The goal is a lattice parameter b of 6.617 Å for GeSnO4 (Immm), with a tolerance of 0.006 Å. We vary the share of Ge replaced by Si and calculate each case with PBE in the unnamed code. The choice is restricted. Runs are possible at 0, 25, 50, 75 and 100 %, and not at values in between.

The search begins at 75 %, and this run gives 6.506 Å.

Too low. Since one run gives no direction, the next run is at 50 %, and it yields 6.531 Å.

The last step went the right way but not far enough. The next run goes further, to 25 %, and gives 6.589 Å.

The direction was right and the step too short. A run further on, at 0 %, gives 6.616 Å.

We are now within the tolerance, and the search is complete.

The table below lists every run described above, in the order in which it was made.

| share replaced (%) | b (Å) |
|---|---|
| 75 | 6.506 |
| 50 | 6.531 |
| 25 | 6.589 |
| 0 | 6.616 |